At what biaxial strain in the (010) plane does the volume per atom of MgW (Cmmm) reach 16.19 Å³, to within 0.03 Å³? We answer this with calculations using PBEsol in VASP 6.6.1. Runs are available only at -3, -2, -1 and 0 %, and no intermediate settings may be used.

Our first run is made at 0 %, and it gives 16.65 Å³. So far the value is too high. Since stretching a crystal usually gives it more volume, the next setting should lie on the side that corrects this, and we therefore try -1 %, which gives 16.42 Å³. If the last two results are joined by a straight line, the target falls at about -2.0 %. We calculate at -2 %, the available setting nearest to it, and get 16.20 Å³. This is within the tolerance of the target, so the search ends here.

To close the exercise, the table below summarizes each run in the sequence in which it was made.

| strain (%) | volume per atom (Å³) |
|---|---|
| 0 | 16.65 |
| -1 | 16.42 |
| -2 | 16.20 |